We look for the pressure at which NaS (P6_3/mmc) has a mean nearest-neighbour distance of 2.476 Å, within 0.004 Å. The runs use optB88-vdW in CP2K. The calculations are restricted to the settings 0, 2, 4 and 6 GPa.

At 0 GPa, the first run yields 2.554 Å.

The last result is too high, and pressure usually brings the atoms closer together. Accordingly, 2 GPa is tried next. It yields 2.521 Å.

A straight line through the last two runs reaches the target at about 4.7 GPa. The nearest available setting is 4 GPa, which gives 2.496 Å.

From the last two runs, a straight line puts the target near 5.6 GPa. Taking the closest setting, 6 GPa, gives 2.474 Å.

With 2.474 Å at 6 GPa, the condition is fulfilled after four runs.